Among 13 crystals that contain silicon, which one has a density of states near the Fermi level of 0.27 states/eV per atom, within 0.01 states/eV per atom? We calculate the density of states near the Fermi level one candidate at a time with LDA in FLEUR MaX-R8.1. Before any of this, the structures had been relaxed with a different method, rev-vdW-DF2.

Each candidate's mean atomic mass is already available, as listed here:

| candidate | mean atomic mass (u) |
|---|---|
| CdSiTe2Se (R3m) | 95 |
| ZrSi3Ge2C2 (P3m1) | 43 |
| Si4GeC3 (P3m1) | 28 |
| BeHg2SiC2 (P-6m2) | 77 |
| BeAg2SiC2 (P-6m2) | 46 |
| Si3GeSnC3 (P3m1) | 39 |
| SiC (WC type) | 20 |
| SiPb2C (P-6m2) | 114 |
| Si2Ge2SnC (P3m1) | 55 |
| InCuSi (I4mm) | 69 |
| SiGe (R-3m) | 50 |
| CdSiSe2 (P-6m2) | 75 |
| BeSiN2 (P-6m2) | 16 |

Earlier results for crystals that contain silicon show that a higher mean atomic mass mostly goes with a higher density of states near the Fermi level, and we use that to pick the next candidate.

1. Beginning with Si3GeSnC3, we get a density of states near the Fermi level of 0.23 states/eV per atom.
2. We're below the target, so we pick BeAg2SiC2, whose mean atomic mass of 46 u is higher. That gives 0.27 states/eV per atom.

With that result, close to 0.27 states/eV per atom, this crystal is the one the search was looking for.